# Finding a crystal with a given bulk modulus among crystals of space group Cmmm

We search 8 crystals of space group Cmmm for one with a bulk modulus of 47.60 GPa, within 3.00 GPa, computing candidates one by one with PET-MAD-S 1.6 in UPET. Below, each candidate is listed with its mean nearest-neighbour distance from earlier calculations.

```
candidate  mean nearest-neighbour distance (Å)
NbW3                                    2.7422
NbNF                                    2.0451
Mg6Te5Se                                2.8720
Ta2Nb2CN3                               2.1606
Zr3HfC2N2                               2.3075
Nb2WMo                                  2.7870
ZrTaSi2                                 2.6175
WMo2O9                                  1.8960
```

The choice is guided by earlier results for crystals of space group Cmmm: where the mean nearest-neighbour distance is larger, the bulk modulus is mostly lower.

Starting from ZrTaSi2, the calculated bulk modulus is 131.68 GPa. Above target, so we choose a larger mean nearest-neighbour distance. Mg6Te5Se (2.8720 Å) gives 46.18 GPa. Here the search ends, since this is the crystal that was looked for.